**Finding a crystal with the wanted work function among films that contain silicon**

Which of these 16 films that contain silicon reaches a work function of 4.419 eV, within 0.030 eV? We find out by running PBE in VASP 6.6.1 on one candidate after another. We start from known values. Earlier calculations give the following mean nearest-neighbour distances:

| candidate | crystal structure | film | mean nearest-neighbour distance (Å) |
|---|---|---|---|
| WMoSi4(110) | Cmme | 5.9 Å | 2.4340 |
| HfIrSi2(100) | Pmn2_1 | 6.1 Å | 2.5120 |
| CoSi(001) | P2_13 | 8.9 Å | 2.3102 |
| AlCo2Si2(0001) | P-3m1 | 9.3 Å | 2.3180 |
| NiPdSi(110) | half-Heusler | 9.8 Å | 2.3620 |
| ZnNi4HgSi2(110) | – | 8 Å, Zn at the surface | 2.4097 |
| LaTiSi2(010) | Pmc2_1 | 18.9 Å | 2.6148 |
| Si2GeC(11-20) | P3m1 | 5.3 Å | 1.9949 |
| Pt2SiGe(010) | Pmc2_1 | 6.1 Å | 2.3837 |
| TiSi2(001) | Cmcm | 7.2 Å | 2.4663 |
| NiSi2(111) | fluorite | 9.4 Å | 2.3298 |
| TiSi(001) | Pnma | 12.5 Å | 2.4700 |
| SiSnC2(11-20) | P3m1 | 5.0 Å | 1.9049 |
| MnFeNi4Si2(110) | – | 8 Å, Fe at the surface | 2.4197 |
| TiTaSi4(010) | Amm2 | 5.3 Å | 2.4957 |
| HfTiSi4(010) | Amm2 | 7.2 Å | 2.4958 |

Among films that contain silicon, a larger mean nearest-neighbour distance mostly goes with a smaller work function, according to earlier results. That helps us pick the next candidate.

We begin with ZnNi4HgSi2(110), which gives 4.548 eV.

Above the target, so we choose TiSi(001), whose mean nearest-neighbour distance of 2.4700 Å is larger, and obtain 4.064 eV.

The last two results, joined by a straight line, suggest a mean nearest-neighbour distance of about 2.4258 Å. Nearest among the rest is MnFeNi4Si2(110) with 2.4197 Å, and it comes out at 4.675 eV.

By a linear estimate, the target should sit at a mean nearest-neighbour distance near 2.4408 Å. So we try WMoSi4(110), whose mean nearest-neighbour distance of 2.4340 Å is closest, and obtain 4.832 eV.

For WMoSi4(110), the value went the wrong way despite the rule of thumb. Clearly the mean nearest-neighbour distance does not decide everything, and the search continues. Since the result is above the target, we pick TiSi2(001), with a larger mean nearest-neighbour distance of 2.4663 Å. Result: 4.430 eV.

So this is the crystal we wanted, and the search ends here.